Searching films with (11-20) faces for a target ionisation energy

We sought to identify which of 12 films with (11-20) faces has an ionisation energy of 6.749 eV, to within 0.100 eV, by calculating the ionisation energy of one candidate at a time with HSE06@PBE in GPAW 26.7.0. All calculations were carried out on structures relaxed beforehand with r2SCAN. Earlier calculations provide the band gap of each candidate. These are collected in the following table.

```
candidate         crystal structure    film  band gap (eV)
LuYO3(11-20)                   P3m1   5.5 Å            3.7
CdHClO(11-20)                P6_3mc   3.7 Å            5.1
Cs2PtC2(11-20)                P-3m1  11.5 Å            1.6
PbSbAsO6(11-20)                P312   7.8 Å            4.2
MgSe(11-20)                wurtzite   6.3 Å            3.7
MgZnO2(11-20)                  P3m1   8.2 Å            3.9
AgHF2(11-20)                   R-3m   9.2 Å            3.8
In2AsP(11-20)                   R3m   8.5 Å            1.6
AlInO3(11-20)                   R3c   5.2 Å            3.1
ZnBeCdSe3(11-20)               P3m1   4.0 Å            3.4
CdS(11-20)                 wurtzite   6.2 Å            2.9
ZnHgS2(11-20)                   R3m   7.9 Å            2.3
```

For films with (11-20) faces, previous calculations indicate that those with a larger band gap mostly also have a higher ionisation energy, and the next candidate was chosen on this basis.

1. PbSbAsO6(11-20) was calculated first, with an ionisation energy of 8.331 eV.
2. The result lies above the target. The next candidate, AlInO3(11-20), has a smaller band gap (3.1 eV) and gave 7.591 eV.
3. With the result above the target, the search moved to ZnHgS2(11-20), whose band gap is smaller at 2.3 eV, and obtained 6.574 eV.
4. The result lies below the target. The next candidate, CdS(11-20), has a larger band gap (2.9 eV) and gave 6.740 eV.

This crystal thus satisfies the target of 6.749 eV and concludes the search.